Target: a minimum direct gap of 0.563 eV ± 0.060 eV, sought among 14 crystals that contain selenium. Each candidate is a separate HSE06 calculation in VASP 6.6.1. The crystal structures had been relaxed beforehand with PBE+D3(BJ), not with the method used for these calculations.

For reference, the mean atomic mass of every candidate is given below.

```
candidate,structure,mean atomic mass (u)
P2Se3,P2_1/c,60
ZrHf2Se5S,P3m1,97
Sn4Se3S5,P3m1,73
SiSe2,CdI2 type,62
Sb8Te3Se9,Pm,103
ZrHf2Se2S4,P3m1,82
CrWSe2S2,P3m1,76
Hf2SeS3,P3m1,89
PtSn2Se2S4,P3m1,80
Bi4Te3Se3,P2/m,146
Mo2SeS3,P2/m,61
W3MoTe3Se4S,Pm,115
Bi2Se3,R-3m,131
GeAsSe,Pnna,76
```

Earlier results for crystals that contain selenium show that those with a higher mean atomic mass mostly have a smaller minimum direct gap, and this guided the choice of candidates. A first calculation for ZrHf2Se2S4 returns 1.999 eV. With the result too high, the next choice is Bi4Te3Se3, which has a higher mean atomic mass (146 u). The calculation gives 0.542 eV. The result lies within the tolerance, which makes this the crystal being looked for.